Exercise: at which biaxial strain in the (001) plane does the volume per atom of Al2GeSe (I-42d) reach 24.22 Å³, within 0.02 Å³? We answer this with calculations using SevenNet-0 in SevenNet. The runs can be done at 0, +1, +2 and +3 %. No other settings are possible.

The first setting is 0 %. The value there is 23.80 Å³. The value so far is too low. We know that stretching a crystal usually gives it more volume. So the next setting is +1 %, on the side this points to. It gives 23.95 Å³.

Fit a straight line to the last two points. The target falls at about +2.8 %. So the next run is at +3 %. It gives 24.23 Å³. This meets the target of 24.22 Å³ within the tolerance. The search took three runs.